**Finding the pressure at which CoSi2 (fluorite) has the desired lattice parameter a**

The aim is to find the pressure at which the lattice parameter a of CoSi2 (fluorite) comes to 5.3123 Å, within 0.0080 Å. Calculations with MACE-MPA-0 in MACE are used for this. The runs are restricted to the settings 0, 5, 10, 15 and 20 GPa. Intermediate values cannot be computed.

The first run, at 0 GPa, gives 5.3785 Å. It is known that pressure usually shortens the lattice parameters. With the current value too high, this points to 10 GPa as the next setting, which gives 5.2955 Å. The target is bracketed by 0 GPa and 10 GPa. A run at 5 GPa, which lies between them, gives 5.3351 Å. The settings 5 GPa and 10 GPa are adjacent, and the target, 5.3123 Å, falls between their results. Neither lies within the tolerance, so the search ends without a match. The nearest result is that of 10 GPa, 5.2955 Å. Linear interpolation places the target at about 7.9 GPa.